We wanted to find the share of W replaced by Mo at which the lattice parameter a of WO3 (P6/mmm) came to 7.3529 Å, within 0.0030 Å, and answered this with LDA+U calculations in VASP. Only 0, 33.3, 66.7 and 100 % were open to calculation, so the answer had to be chosen from among these values.

The first run, at 100 %, gave 7.3252 Å. With the first run at the end of the available range and its result too low, every remaining candidate lay on one side. We took 66.7 % next and obtained 7.3399 Å.

Treating the last two results as lying on a straight line gave an estimate of about 37 %, so the next run was made at 33.3 %, yielding 7.3550 Å. With the result inside the tolerance around the target of 7.3529 Å, the search finished after three runs.